## A target effective hole mass among crystals that contain magnesium

The search covers 9 crystals that contain magnesium and seeks an effective hole mass of 0.27 mₑ, within 0.04 mₑ. The effective hole mass of each candidate is calculated separately with mBEEF in VASP.

The band gap of the candidates, as obtained in earlier calculations, is summarised in the following table.

```
candidate        structure  band gap (eV)
MgCd2HgS4            I-42m          1.848
La2MgHfO6               R3          4.867
MgSe           zinc blende          3.795
Ba2MgS3              P-3m1          2.787
MgV2O6                C2/m          2.806
MgCu2SiS4            I-42m          2.363
Sr2MgS3              P-3m1          3.321
MgZnSi2Sb2As2           C2          0.906
MgPb2S3              P-3m1          0.913
```

The choice of candidates is guided by earlier results for crystals that contain magnesium, in which a larger band gap mostly coincides with a larger effective hole mass.

First, MgCd2HgS4 is calculated, giving an effective hole mass of 0.59 mₑ. This result is too high, so the next candidate has a smaller band gap: MgPb2S3, with 0.913 eV. It gives 0.26 mₑ. The crystal therefore meets the requirement, and no further candidate is examined.